Using PBE in the unnamed code, we go through 11 sheets that contain tin one by one, looking for an electron affinity of 3.24 eV within 0.07 eV. Below is the band gap of each candidate, as found in earlier calculations.

| candidate | band gap (eV) |
|---|---|
| HfSn3Se2S6 | 0.695 |
| HfSn2SeS5 | 0.578 |
| ZrSnSe2S2 | 0.000 |
| Sn2SeS | 1.193 |
| SnBi2Te4 | 0.742 |
| TiSn3SeS7 | 0.527 |
| ZrSnS4 | 0.312 |
| HfSnS4 | 0.345 |
| HfSn3SeS7 | 0.694 |
| Sn2Se3S | 0.774 |
| Sc2SnTe4 | 0.637 |

Among sheets that contain tin, a larger band gap has mostly gone with a smaller electron affinity in earlier results. We use that to guide the choice. The first candidate is Sc2SnTe4, and its electron affinity comes out as 4.51 eV. The value lies above the target, and Sn2SeS, whose band gap of 1.193 eV is larger, is tried next. The result is 3.29 eV. This is the crystal we were looking for, so the search stops here.